We want to know at which share of Ni replaced by Ag the longitudinal speed of sound of MgNiSb (half-Heusler) reaches 5.0 km/s, within 0.1 km/s. We answer this with PBEsol calculations in VASP 6.6.1. Runs are available at 0, 25, 50 and 100 % and at no other settings.

The search opens with a run at 25 %, which gives 4.8 km/s. The result is lower than wanted. Which way to move is not yet known from one run, so the next calculation is at 50 %. It gives 4.5 km/s. Drawing a straight line through the last two points puts the target near 8 %. We run the closest available setting, 0 %, and obtain 5.0 km/s. This is within the tolerance, so the search is complete.